At which biaxial strain in the (001) plane does the strain normal to the plane of NbW3 (Cmmm) come to 2.8 %, within 0.3 %? Calculations with PW91 in SIESTA answer this. Runs are possible at -3, -1.5, +1.5 and +3 % only.

Starting at -1.5 %, the calculation gives 1.4 %.

So far the result is too low, and a crystal that is stretched in a plane usually gets thinner across it. The next run therefore uses -3 % and yields 2.8 %. The value falls within the tolerance of the target, which ends the search.